# Screening crystals of space group Pm that contain nitrogen for a given Young's modulus

Question: which of 10 crystals of space group Pm that contain nitrogen has a Young's modulus of 298.66 GPa, within 10.00 GPa? The Young's modulus is calculated with PET-OMat-S in UPET 0.3.1, one candidate at a time.

The formation energy of each candidate is known from earlier calculations. The table lists them.

| candidate | formation energy (eV/atom) |
|---|---|
| Hf2GeN4 | -1.03 |
| Al3Ga3In2N8 | -0.67 |
| AlIn2SbN2 | -0.10 |
| Al2Ga2PN3 | -0.64 |
| TaNb3P3N | -0.86 |
| Sc2Ga3InN6 | -0.58 |
| TaNbV2N4 | -1.16 |
| HfTiN | -1.31 |
| HfTiCN | -1.37 |
| Zr2Hf4C5N | -1.16 |

For crystals of space group Pm that contain nitrogen, earlier results indicate that the Young's modulus is mostly lower where the formation energy is higher. The search uses this to decide which candidate to try.

The search starts with Al3Ga3In2N8. The result is 231.27 GPa. Too low. Next is a crystal with a lower formation energy, Hf2GeN4 at -1.03 eV/atom. Result: 101.83 GPa. The rule of thumb fails for Hf2GeN4. Its result lies further from the target. Other things than the formation energy matter too. Search continues. With the value too low, HfTiCN is chosen next for its lower formation energy of -1.37 eV/atom. The calculation returns 393.43 GPa. A straight line through the last two points meets the target near a formation energy of -1.26 eV/atom. Among those left, HfTiN is nearest with -1.31 eV/atom. Its result is 292.68 GPa. This is the one that was looked for, with the target of 298.66 GPa met.